## Target effective electron mass: a search through crystals with the antifluorite structure

Goal: among 13 crystals with the antifluorite structure, a crystal with an effective electron mass of 0.313 mₑ (within 0.007 mₑ). Each candidate was run singly with PBEsol in Quantum ESPRESSO 7.5.

Values of minimum direct gap from earlier calculations, one per candidate:

| candidate | minimum direct gap (eV) |
|---|---|
| Mg2C | 1.51 |
| Li2Se | 3.35 |
| Na2S | 2.43 |
| Be2C | 4.13 |
| Rb2Se | 2.17 |
| Na2Te | 2.01 |
| Li2S | 4.21 |
| K2O | 2.47 |
| Rb2S | 2.46 |
| Li2O | 5.34 |
| K2Se | 2.30 |
| K2Te | 2.25 |
| Na2Se | 1.99 |

Earlier results for crystals with the antifluorite structure showed that those with a larger minimum direct gap mostly had a larger effective electron mass. This guided the choice of candidates. Run 1 was on Mg2C. The effective electron mass came to 0.257 mₑ. Too low, so a crystal with a larger minimum direct gap was taken next: K2Se (minimum direct gap 2.30 eV). It gave 0.316 mₑ. That matched the target of 0.313 mₑ within the tolerance, and the search among crystals stopped here.